Sought is a crystal among 12 crystals of space group Pm that contain sulfur whose Young's modulus is 65 GPa (within 3 GPa). Candidates are calculated one after the other with PET-OMat-S, using UPET 0.3.1.

The mean nearest-neighbour distance of each candidate, known from earlier calculations, is listed in the table below.

| candidate | mean nearest-neighbour distance (Å) |
|---|---|
| Cd3HgSe2S2 | 2.605 |
| Zn3CdTe3S | 2.565 |
| Nb2FeCoS2 | 2.337 |
| Zn2Hg2TeSeS2 | 2.469 |
| ScNi6C2S2 | 1.983 |
| ZnCd7Te4Se2S2 | 2.658 |
| ZnCd2HgS4 | 2.469 |
| Zn3CdSe2S2 | 2.413 |
| MnCoTe2S2 | 2.365 |
| Cd3PbSe2S2 | 2.627 |
| AlGaInTe2S2 | 2.536 |
| Cu3AgAs4S4 | 2.308 |

Earlier results for crystals of space group Pm that contain sulfur show that those with a larger mean nearest-neighbour distance mostly have a lower Young's modulus. This was used to guide the choice of candidates. The first candidate is ZnCd7Te4Se2S2, for which 41 GPa is obtained. With the result below the target, AlGaInTe2S2 is calculated next, as its mean nearest-neighbour distance of 2.536 Å is smaller. This yields 24 GPa. The result for AlGaInTe2S2 moved away from the target, against the rule of thumb, so the mean nearest-neighbour distance is not all that counts. The search is continued. Since the value is too low, a smaller mean nearest-neighbour distance is looked for. Nb2FeCoS2 (2.337 Å) is chosen and gives 96 GPa. The linear estimate from the last two results is a mean nearest-neighbour distance of about 2.423 Å. The remaining candidate nearest to that is Zn3CdSe2S2, at 2.413 Å, and it gave 65 GPa. With this, the sought crystal is found, and no further candidates were calculated.